Tuning the maximum zone-centre phonon frequency without LO shift of SiGeO4 (Cmmm) by strain along [001] under uniaxial stress

At which strain along [001] under uniaxial stress does the maximum zone-centre phonon frequency without LO shift of SiGeO4 (Cmmm) equal 874.5 cm⁻¹, within 0.5 cm⁻¹? The question is answered by PBEsol calculations in Quantum ESPRESSO. Results may be obtained at -2, -1, 0, +1 and +2 %, but not at intermediate or other settings.

The first run, at 0 %, gives 871.7 cm⁻¹. This value is too low, and a single run does not show which way to go. A second run is therefore made at −1 %, giving 874.3 cm⁻¹. This result lies within the tolerance, and the search ended.